# Finding the share of Sr replaced by Ca that gives Sr2BrN (R-3m) a wanted volume per atom

At what share of Sr replaced by Ca does Sr2BrN (R-3m) have a volume per atom of 19.9 Å³, to within 0.2 Å³? I find out with calculations in UPET, using PET-OMAD-S. I can only run calculations at the following settings: 0, 25, 50, 75 and 100 %.

Beginning with 0 %, I get 23.7 Å³. The first run used a setting at one end of the available range, and its result was too high. Only the settings on one side of it are left, so I run 25 % next. It gives 22.8 Å³.

I keep going the same way, to 50 %, since the last step did not go far enough. It yields 22.0 Å³. The change was in the right direction but too small, so I take 100 % next and obtain 19.8 Å³. This is within the tolerance, so I stop here.